# Finding the biaxial strain in the (110) plane that gives Cd2SiSnP4 (I-4) the wanted in-plane stress

Goal: the biaxial strain in the (110) plane that brings the in-plane stress of Cd2SiSnP4 (I-4) to 3.27 GPa, within 0.30 GPa. Each run is a calculation with r2SCAN in the unnamed plane-wave code. Runs are possible only at the following settings: -2.4, -1.2, +1.2 and +2.4 %.

Starting at −1.2 %, the calculation gives −1.66 GPa. The value so far is too low. Since more stretching needs more tensile stress, the next run moves to +1.2 %, which gives 1.63 GPa.

The straight line through the two latest points crosses the target at roughly +2.4 %. At +2.4 %, the nearest setting, the value is 3.18 GPa. That is close enough to the target of 3.27 GPa, and the search stops after three runs.